# Locating a crystal of required minimum direct gap among crystals that contain zirconium

A crystal is sought among 14 crystals that contain zirconium whose minimum direct gap lies within 0.100 eV of 2.923 eV. The candidates are calculated in turn with PBEsol, run in VASP.

The table below gives the formation energy of every candidate, taken from earlier calculations.

```
candidate   structure  formation energy (eV/atom)
BaZrGa2O6         R32                      −2.424
CaZr2SnO6      P4/mmm                      −2.825
Zr2NiPtSn2        R3m                      −0.896
Ca2ZrTiO6         R3m                      −3.240
Zr2TiO6          C222                      −3.141
Ba3ZrAl2O8         Cm                      −3.055
Zr2TiGeO8         I-4                      −3.030
Zr5SiN8         F-43m                      −1.479
BaZr2PbO6          Cm                      −2.991
ZrZnCu2Se4      I-42m                      −0.590
Sr2ZrSnO6        Pmm2                      −2.845
ZrGe3O8         I-42m                      −2.075
ZrP2S6           Fdd2                      −0.690
ZrHf2GeO8       P-42m                      −3.186
```

For crystals that contain zirconium, earlier results suggest that a higher formation energy usually comes with a smaller minimum direct gap, so the choice follows that trend.

The search begins with ZrZnCu2Se4, and the result is 0.781 eV.

This is too low, so a crystal with a lower formation energy is taken next: BaZrGa2O6, with −2.424 eV/atom. It gives 2.642 eV.

A linear estimate places the target near a formation energy of −2.701 eV/atom. The next candidate is CaZr2SnO6 (−2.825 eV/atom), the closest of those remaining, with a result of 2.663 eV.

Since the value falls short of the target, we turn to a crystal with a lower formation energy, Ba3ZrAl2O8 (−3.055 eV/atom). Its result is 2.987 eV.

This matches the target of 2.923 eV within the tolerance. The crystal sought has been found.